## Determination of the biaxial strain in the (0001) plane that yields a prescribed density in GaN (wurtzite)

A sequence of runs with PBEsol in VASP is carried out to identify the biaxial strain in the (0001) plane at which the density of GaN (wurtzite) equals 5.98 g/cm³ within 0.01 g/cm³. The settings considered here are restricted to -1.5, -0.75, 0, +0.75 and +1.5 %.

The search is begun at 0 %, where 6.12 g/cm³ is found. It is known that stretching a crystal usually lowers its density. With the current value too high, the calculation was therefore repeated at +1.5 %, which yielded 5.98 g/cm³. The result is therefore sufficiently close to the target of 5.98 g/cm³, and no further runs were needed.